### Matching a target minimum direct gap within a set of crystals of four elements

Among 13 crystals of four elements, the goal is a minimum direct gap of 3.2 eV, within 0.1 eV. Candidates are calculated individually with PBEsol+D3 using GPAW. The formation energy values below come from earlier calculations, one for each candidate.

```
candidate   structure  formation energy (eV/atom)
GaIn2AsP2        Imm2                     -0.2592
MgAlGaSe4         I-4                     -0.8699
Cs2CdPbI6       Fm-3m                     -1.3089
SrCaSn2O6      P4/mmm                     -2.2916
LiSe2ClO2        Imm2                      0.1780
AlIn2AsP2        Imm2                     -0.3154
AlGa2As2P        Imm2                     -0.3807
GaIn5Se5S        P3m1                     -0.5170
AlGaInP3         P3m1                     -0.3649
Cs2CdPbCl6      Fm-3m                     -1.6744
Cs2CdPbF6       Fm-3m                     -2.5212
ZnBeSi2As4      I-42m                     -0.1684
LiS2ClO2         Imm2                      0.0937
```

Earlier results show that, for crystals of four elements, those with a higher formation energy mostly have a smaller minimum direct gap. The choice of candidates follows this.

First up is MgAlGaSe4, and its minimum direct gap is 2.2 eV.

That falls short, so the next candidate is Cs2CdPbCl6, with a lower formation energy of -1.6744 eV/atom. Its result is 3.2 eV.

With this result the crystal counts as a match for 3.2 eV, and no further candidates need to be checked.